**Pressure as a route to a target lattice parameter a in Ba3SrH6Se12N2 (P-6)**

At which pressure does the lattice parameter a of Ba3SrH6Se12N2 (P-6) reach 8.093 Å, within 0.030 Å? Calculations with PBE in the unnamed code answer this. Only 0, 2, 4 and 8 GPa are possible as settings for the runs.

The first setting is 0 GPa, and it gives 8.602 Å. So far the result is too high. It is known that pressure usually shortens the lattice parameters. This points to 2 GPa as the next setting, which gives 8.412 Å. A straight line through the last two points crosses the target at about 5.4 GPa. Of the available settings, 4 GPa is nearest. It gives 8.280 Å. By a linear estimate from the last two runs, the target lies at about 6.8 GPa. The next run uses the nearest setting, 8 GPa, and gives 8.078 Å. This is within the tolerance. The search is complete.